Calculations with PBEsol in CP2K 2026.2 were used to determine at which biaxial strain in the (100) plane the Fermi velocity of NbMo (Cmmm) comes to 7.557 ×10⁵ m/s, within 0.060 ×10⁵ m/s. Runs are available at -1.5, 0, +1.5 and +3 % and at no other settings, which means the setting in question can only be one of these.

The search begins at 0 %, where the result is 7.960 ×10⁵ m/s.
Since the value is too high and one run cannot indicate the direction, a second calculation is carried out at +3 %, with a result of 7.093 ×10⁵ m/s.
From a straight line through the last two runs, the target should be reached at about +1.4 %. The next run is therefore made at +1.5 %, the nearest setting available, and gives 7.575 ×10⁵ m/s.
This satisfies the tolerance, and the search is complete.